The aim is to find the strain along [010] under uniaxial stress at which the volume per atom of Ta3CN2 (Amm2) reaches 11.54 Å³, within 0.01 Å³. Calculations with PBEsol in Quantum ESPRESSO 7.5 are used. Calculations are available only at 0, +0.75, +1.5 and +2.25 %.

We start at +2.25 % and obtain 11.58 Å³. The current value is too high, and stretching a crystal usually gives it more volume. The search therefore moves to +1.5 %, which yields 11.54 Å³. The result meets the target of 11.54 Å³ within tolerance, so the search stops here, after two runs.